# Identifying a crystal with a set formation energy among crystals of space group I4_1md that contain germanium

Using MACE with MACE-MPA-0, formation energy is calculated candidate by candidate to find which of 8 crystals of space group I4_1md that contain germanium reaches -0.3246 eV/atom within 0.0800 eV/atom.

From earlier calculations, the volume per atom of every candidate is already known and is given in the following table.

| candidate | volume per atom (Å³) |
|---|---|
| GeSnO4 | 11.17 |
| TiGeO4 | 10.21 |
| GePbO4 | 12.26 |
| TaMoSi2Ge2 | 14.76 |
| W2Si3Ge | 13.92 |
| LaAlGe | 23.62 |
| VGeS4 | 18.86 |
| SiGeO4 | 8.88 |

Among crystals of space group I4_1md that contain germanium, a larger volume per atom has mostly gone with a higher formation energy in earlier results. The choice of candidates follows this trend.

We begin with GeSnO4, obtaining -1.7626 eV/atom. A larger volume per atom is needed, and VGeS4 (18.86 Å³) is calculated next, returning -0.3671 eV/atom. Matching the target of -0.3246 eV/atom, this crystal is the one sought, found after two runs.